The aim is to identify, among 10 crystals that contain indium, one whose band gap equals 0.865 eV within 0.030 eV. Each candidate is calculated separately in SIESTA using PBEsol. The structural parameters on which these values rest were obtained in an earlier relaxation with LDA.

For all candidates, the mean atomic mass is available in advance, as shown below.

\begin{tabular}{lrr}
\hline
candidate & structure & mean atomic mass (u) \\
\hline
In3AsP2 & P3m1 & 80.2 \\
Lu3In2P5 & C2/m & 90.9 \\
ScInO3 & R-3 & 41.6 \\
InAlN2 & P3m1 & 42.5 \\
Sc3AlInN5 & R3m & 34.7 \\
TiIn2CoO6 & P-6m2 & 43.2 \\
TiCrIn2O6 & P-6m2 & 42.5 \\
AlIn5N6 & P31m & 57.1 \\
ScIn5N6 & P31m & 58.6 \\
In2TeS & Ama2 & 97.3 \\
\hline
\end{tabular}

In earlier results for crystals that contain indium, those with a higher mean atomic mass have, for the most part, a smaller band gap. The selection of candidates takes this into account. For the first candidate, In2TeS, the calculation yields 0.000 eV. With the value too low, Lu3In2P5 is chosen next for its lower mean atomic mass of 90.9 u. The calculation returns 0.000 eV. This lies below the target. With its lower mean atomic mass of 80.2 u, In3AsP2 is calculated next and gives 0.436 eV. Too low. The search turns to ScIn5N6, whose mean atomic mass of 58.6 u is lower, and finds 0.857 eV. This lies within the tolerance around the target of 0.865 eV, so this crystal is the one sought. The search required four runs.